The question is at which biaxial strain in the (001) plane the density of HfTiV2Si8 (Cm) reaches 5.390 g/cm³, within 0.007 g/cm³. Calculations with r2SCAN in the unnamed code answer it. Runs are available only at -0.5, 0, +0.5 and +1 %.

Starting at 0 %, the value is 5.444 g/cm³. The result so far is too high. Since stretching a crystal usually lowers its density, the next setting is +1 %. It gives 5.370 g/cm³.

A straight line through the last two points crosses the target at about +0.73 %. The run at +0.5 %, the nearest setting, gives 5.407 g/cm³. Between +0.5 % and +1 % there is no further setting. The target of 5.390 g/cm³ falls between their results, but neither lies within the tolerance. So the search stops here. The closer one is +0.5 %, giving 5.407 g/cm³. A linear estimate places the target at about +0.73 %.